# Searching crystals with the cubic Laves structure for a given elastic constant C44

The search covers 12 crystals with the cubic Laves structure. For each candidate, VASP calculates the elastic constant C44 with PBE. The target is 43.92 GPa, with a tolerance of 2.00 GPa.

The table below gives the known volume per atom of each candidate. The values are taken from earlier calculations.

```
candidate  volume per atom (Å³)
CaAl2                     21.44
YAl2                      20.34
CaNi2                     15.56
CaIr2                     18.16
HfAl2                     17.36
ScAl2                     18.20
LaAl2                     22.51
HfZn2                     16.52
NaPt2                     18.12
CaPt2                     19.11
NbZn2                     15.16
LiPt2                     17.11
```

Among crystals with the cubic Laves structure, a larger volume per atom mostly goes with a lower elastic constant C44. The search uses this to choose the next candidate. Candidate one is HfZn2. It yields 58.22 GPa. This result is too high. The next candidate therefore has a larger volume per atom. It is ScAl2, with a volume per atom of 18.20 Å³. Its result is 65.09 GPa. The rule of thumb fails for ScAl2, whose result moved away from the target. This shows that the volume per atom does not explain everything. The search proceeds. Since the value is too high, the next crystal needs a larger volume per atom. CaAl2 has a volume per atom of 21.44 Å³. Its calculated value is 42.95 GPa. The target of 43.92 GPa is met by this crystal. The search stops after three runs.